The task is to find which of 11 crystals that contain nitrogen has a band gap of 0.76 eV, within 0.07 eV. The band gap is calculated one candidate at a time with HSE06@PBE in GPAW 26.7.0. The crystal structures themselves had been relaxed beforehand with a different method, PBE. What we did know from the start is the mean atomic mass of each crystal:

```
candidate          mean atomic mass (u)
Y3Al2InN6 (P3m1)                     43
YAlN2 (Cm)                           36
Al3Ga5N8 (Cm)                        34
YAl3N4 (P3m1)                        28
YInN2 (P4/nmm)                       58
Al5InN6 (P3m1)                       28
Al3Ga2InN6 (P1)                      35
Si3GeSnPbN8 (Pm)                     42
InBN2 (R3m)                          38
Ba2H3Se6N (P-62m)                    64
B6As5N (P31m)                        38
```

For crystals that contain nitrogen, earlier results suggest a trend: the mean atomic mass and the band gap tend to move in opposite directions, so those with a higher mean atomic mass mostly have a smaller band gap. This guides which one to pick.

Starting with YAlN2, the calculated band gap is 2.88 eV. This is more than the target, which points toward a higher mean atomic mass. Ba2H3Se6N, with 64 u, gives 0.77 eV. This is close enough to the target of 0.76 eV, so the search ends here, after two runs.